## SiGe (zinc blende): finding the share of Si replaced by Sn that gives a target transverse speed of sound

Using PBEsol in GPAW, we searched for the share of Si replaced by Sn at which SiGe (zinc blende) has a transverse speed of sound of 3.04 km/s, within 0.08 km/s. Only 0, 25, 50, 75 and 100 % are available as settings for the runs.

At 50 %, the result is 2.88 km/s. Too low. The next run, at 25 %, shows which way to go: it gives 3.27 km/s. Neither 25 % nor 50 % gives a result within the tolerance, although the two settings are neighbours and the target of 3.04 km/s lies between their results. The best result is 2.88 km/s, for 50 %. A straight line through both results reaches the target at roughly 40 %.